The aim was to find which of 14 crystals that contain yttrium had a volume per atom of 17.7 Å³, within 0.5 Å³. The volume per atom was calculated for one candidate at a time with SevenNet-0 in SevenNet. Known values of mean atomic mass for the candidates are listed below.

```json
[
  {"candidate": "YCrO4", "structure": "I4_1/a", "mean atomic mass (u)": 34.15},
  {"candidate": "YGa3", "structure": "P6_3/mmc", "mean atomic mass (u)": 74.52},
  {"candidate": "LaYNb2O8", "structure": "C2", "mean atomic mass (u)": 45.13},
  {"candidate": "LaYIn2O6", "structure": "P4/mmm", "mean atomic mass (u)": 55.35},
  {"candidate": "Rb2YAuCl6", "structure": "Fm-3m", "mean atomic mass (u)": 66.95},
  {"candidate": "YSc6InN8", "structure": "C2/m", "mean atomic mass (u)": 36.59},
  {"candidate": "La3YO6", "structure": "R-3", "mean atomic mass (u)": 60.16},
  {"candidate": "LaY3O6", "structure": "P3m1", "mean atomic mass (u)": 50.16},
  {"candidate": "YAl4Ga2InO12", "structure": "R3", "mean atomic mass (u)": 32.15},
  {"candidate": "YClO", "structure": "P4/nmm", "mean atomic mass (u)": 46.79},
  {"candidate": "YSc3ZrHfO10", "structure": "Cm", "mean atomic mass (u)": 40.84},
  {"candidate": "Ce2YScO6", "structure": "P3m1", "mean atomic mass (u)": 51.01},
  {"candidate": "YCu3Te3", "structure": "R-3", "mean atomic mass (u)": 94.62},
  {"candidate": "YCu5", "structure": "P6/mmm", "mean atomic mass (u)": 67.77}
]
```

Earlier results for crystals that contain yttrium showed that those with a higher mean atomic mass mostly had a larger volume per atom. This guided the choice of candidates. First, Ce2YScO6 was calculated, giving 14.1 Å³. The result was below the target, and the next candidate was chosen with a higher mean atomic mass. This was La3YO6 (60.16 u), which gave 17.7 Å³. This crystal satisfied the target within the tolerance, and no further candidates were checked.